Our task is to find the biaxial strain in the (0001) plane at which VMoTe2Se2 (P3m1) has a volume per atom of 22.95 Å³, within 0.02 Å³. Calculations with rev-vdW-DF2, run in VASP, will answer it. We can carry out runs at 0, +0.5, +1 and +1.5 % and at no other settings.

Our first calculation is made at 0 %. It gives 22.63 Å³.

So far the value is too low. Physics gives a clear hint here: stretching a crystal usually gives it more volume. Following that hint, we move to +1 % and obtain 22.94 Å³. This is within the tolerance, and the search ends here after two runs.